Search over biaxial strain in the (001) plane for a target band gap of GaP (zinc blende)

For GaP (zinc blende), the biaxial strain in the (001) plane is sought at which the band gap equals 2.377 eV to within 0.020 eV. The runs were made in GPAW with GLLB-SC. The structures used here had been relaxed beforehand with PBEsol. Only the settings -3, -2, -1 and 0 % are available for the runs.

A first run was made at −3 %, giving 2.044 eV. As the value from the first run, made at the edge of the available settings, was too low, only settings on one side are left to be considered. The run with −1 % gives 2.368 eV. The tolerance is met, so the search is ended here.